The aim of this part of the work was to locate the biaxial strain in the (001) plane for which the volume per atom of Hg2TeS (P-4m2) equals 31.95 Å³ within a tolerance of 0.02 Å³. The calculations were carried out with PBE in CP2K. Since runs are possible only at -1, -0.5, 0, +0.5 and +1 %, the answer is restricted to these values.

At -1 %, the initial run gives 31.84 Å³. It is known that stretching a crystal usually gives it more volume. As the current result was too low, this pointed to -0.5 % as the next setting, and the run there gave 31.94 Å³. The result is thus within the tolerance, and the search concluded after two runs in total.